BaSrZrSnO6 (F-43m): biaxial strain in the (001) plane needed for a given mean nearest-neighbour distance

The biaxial strain in the (001) plane is sought at which the mean nearest-neighbour distance of BaSrZrSnO6 (F-43m) comes to 2.2255 Å, to within 0.0020 Å. Runs use LDA with VASP. The entries for this crystal cover -2, -1, 0, +1 and +2 % and no other settings.

A first calculation at 0 % yields 2.2127 Å.

The value so far is too low. Since stretching a crystal usually moves its atoms apart, the next run uses +1 %, which gives 2.2181 Å.

By linear estimate from the last two runs, the target lies near +2.4 %. The run at +2 %, the closest setting available, gives 2.2241 Å.

This satisfies the tolerance. No more settings are tried.